**Screening crystals of space group Pmm2 for a target formation energy**

Using LDA in VASP 6.6.1, we look for a crystal with a formation energy of -3.02 eV/atom, within 0.10 eV/atom, among 11 crystals of space group Pmm2. The candidates are calculated one by one. From earlier calculations we already know the volume per atom of every candidate. Here they are:

```
candidate,volume per atom (Å³)
Ag3Sb,18.3
NaLaTi2O6,11.3
Nb3AlPtMo3,15.7
BaZr2PbO6,14.3
Y2ScNb,23.7
Mg3Ag4Pt4Pb,17.7
AlTlAsP,24.3
Nb3Al2Mo3,15.6
TaWSiN,12.9
AlWN2,9.4
KLiTa2O6,12.3
```

Earlier results tell us something useful here: among crystals of space group Pmm2, the formation energy is mostly higher when the volume per atom is larger. The choice of candidates follows this trend.

For NaLaTi2O6, our first candidate, the calculation gives -3.46 eV/atom.

That is too low, so the next candidate should have a larger volume per atom: TaWSiN, with 12.9 Å³. It gives -0.43 eV/atom.

The last two results, joined by a straight line, point to a volume per atom of about 11.5 Å³. Among those left, KLiTa2O6 is closest at 12.3 Å³. It gives -3.02 eV/atom.

This lies within the tolerance of the target, so we have found our crystal.